## Screening sheets that contain iron for a target maximum atomic spin moment

The search covers 9 sheets that contain iron for a maximum atomic spin moment of 3.51 μB ± 0.08 μB. Each candidate is calculated separately with PBEsol in the unnamed code. Earlier calculations give the mean nearest-neighbour distance for each candidate:

```
candidate   mean nearest-neighbour distance (Å)
MnFePBr                                  2.2877
MnFeI4                                   2.7997
CdFePBr                                  2.4491
FeNiO4                                   1.8554
CrFeBr4                                  2.5603
CdFeBr4                                  2.6231
Li3Ga2FeS6                               2.3157
MnFeCl4                                  2.4525
MnFeBr4                                  2.6010
```

For sheets that contain iron, earlier results link a larger mean nearest-neighbour distance to a larger maximum atomic spin moment in most cases. This trend guides which candidate comes next.

1. Candidate one, FeNiO4, yields 1.70 μB.
2. The value is too low. Li3Ga2FeS6, whose mean nearest-neighbour distance is larger at 2.3157 Å, gives 3.37 μB.
3. The result is below target. Next is CdFePBr, with a larger mean nearest-neighbour distance of 2.4491 Å, giving 2.60 μB.
4. The rule of thumb fails for CdFePBr: its result is further from the target. Factors besides mean nearest-neighbour distance play a part. To raise the value, CdFeBr4 (mean nearest-neighbour distance 2.6231 Å, so larger) is tried: 3.45 μB.

This is close enough to 3.51 μB. The crystal sought has been found after four runs.